The question is at which strain along [110] under uniaxial stress the mean nearest-neighbour distance of SrTi2PbO6 (P4mm) comes to 2.0526 Å to within 0.0020 Å. It is answered by calculations with WC in SIESTA. The available settings are limited to -3, -1.5, 0, +1.5 and +3 %, and each run uses one of these.

First setting: +3 %. Result: 2.0978 Å. At this stage the result is too high, and stretching a crystal usually moves its atoms apart. Setting 0 % is therefore run next. It gives 2.0739 Å. The last two runs, joined by a straight line, place the target at about −2.7 %. At −3 %, the nearest setting available, the result is 2.0521 Å. That lies within the tolerance, and no further runs are needed.